At which thickness of a hydrogen-capped film with (11-20) faces does SiGe3 (R3m) have a minimum direct gap of 0.951 eV? A deviation of up to 0.030 eV is accepted. The search uses PBE calculations run in VASP. No runs can be made at settings other than 6, 8, 10 and 12 Å.

Run 1: 8 Å. Result: 1.210 eV.

This is above the target. A second point is needed to see the trend. It is taken at 10 Å and gives 1.044 eV.

The result moved toward the target but did not reach it. So the search continues to 12 Å. It gives 0.935 eV.

The condition is fulfilled. No further runs are needed.